The task was to find which of 11 crystals that contain yttrium has a density of states near the Fermi level of 0.16 states/eV per atom, within 0.02 states/eV per atom. The density of states near the Fermi level was calculated for one candidate at a time with LDA in CP2K. Values of mean nearest-neighbour distance for all candidates, taken from previous calculations, were as follows.

| candidate | mean nearest-neighbour distance (Å) |
|---|---|
| Y2AlBN4 (Pmm2) | 1.8261 |
| YCu2Pb (Heusler) | 2.8415 |
| YPb3 (Cu3Au type) | 3.3436 |
| KYCu2O4 (Amm2) | 1.9677 |
| YIn (CsCl type) | 3.1679 |
| YNi5 (P6/mmm) | 2.4299 |
| YC2 (P6/mmm) | 1.9641 |
| YAl (CsCl type) | 3.0544 |
| YCu (CsCl type) | 2.9269 |
| YS (rock salt) | 2.7007 |
| YB2C2 (P4/mbm) | 1.7301 |

The candidates were ordered using a trend found in earlier results for crystals that contain yttrium: those with a larger mean nearest-neighbour distance mostly had a higher density of states near the Fermi level.

The search started with YCu2Pb, which gave 0.31 states/eV per atom. The value was above the target. YNi5 followed, with a smaller mean nearest-neighbour distance of 2.4299 Å, and yielded 1.01 states/eV per atom. With YNi5, the value moved away from the target even though the mean nearest-neighbour distance suggested otherwise. The search continued with this in mind. To bring the value down, a smaller mean nearest-neighbour distance was needed. YB2C2, at 1.7301 Å, was calculated and returned 0.17 states/eV per atom. The requirement was met, and no further crystals were examined.